For TaC (rock salt), the density is to be brought to 14.731 g/cm³ within 0.009 g/cm³ by choosing the strain along [111] under uniaxial stress. Runs use PBEsol in GPAW 26.7.0. Calculations are limited to -3, -2, -1 and 0 %.

A first run is made at 0 %. It gives 14.609 g/cm³. So far the result is too low. It is known that stretching a crystal usually lowers its density. The search therefore moves to -2 %, which gives 14.731 g/cm³. The result is within the tolerance. The search is complete after two runs.